# Finding the biaxial strain in the (100) plane at which Al3GaSb3As (Cm) reaches a wanted minimum direct gap

We look for the biaxial strain in the (100) plane at which Al3GaSb3As (Cm) has a minimum direct gap of 0.54 eV (to within 0.02 eV), using PBE+D3(BJ) in GPAW 26.7.0. Before the calculations, the structures were relaxed using PBEsol. Runs can be performed at -2, -1, 0, +1 and +2 %, but not at any intermediate setting.

A first run at 0 % gives 0.46 eV. Too low so far. To see which way to move, we add a run at -2 %, giving 0.59 eV.

Fitting a straight line to the last two runs gives about -1.2 %. Running at -1 %, the nearest setting, yields 0.53 eV. That result meets the target of 0.54 eV within the tolerance, and we stop after three runs.